The task is to find a crystal among 12 crystals that contain nickel whose Young's modulus is 209.0 GPa. A deviation of 2.0 GPa is allowed. We calculate one candidate after another with MEAM in LAMMPS 22 Jul 2025. Previous calculations provide the volume per atom for all candidates. They are listed in the following table.

| candidate | volume per atom (Å³) |
|---|---|
| MnFe2Co2Ni7 (P2/m) | 11.3 |
| Co2Ni (I4/mmm) | 11.0 |
| NiPd (C2/m) | 13.1 |
| MnNi4 (I4/mmm) | 11.2 |
| FeCo2Ni2 (I4/mmm) | 11.2 |
| MnCoNi6 (Amm2) | 11.1 |
| FeCo2Ni (Pmm2) | 11.3 |
| MnFeNi6 (Cmmm) | 11.3 |
| Ni6Pt (C2/m) | 11.6 |
| MnCo2Ni5 (Cmmm) | 11.1 |
| Fe7Co5Ni2 (Cmmm) | 11.6 |
| Ni5Pt (P2/m) | 11.7 |

For crystals that contain nickel, earlier results link two properties. A larger volume per atom mostly comes with a lower Young's modulus. We pick candidates with this in mind. We start with FeCo2Ni. The result is 214.3 GPa. We are above the target. Next is Ni6Pt, with a larger volume per atom of 11.6 Å³. Its result is 210.4 GPa. The result is close enough to the target. This crystal is the answer.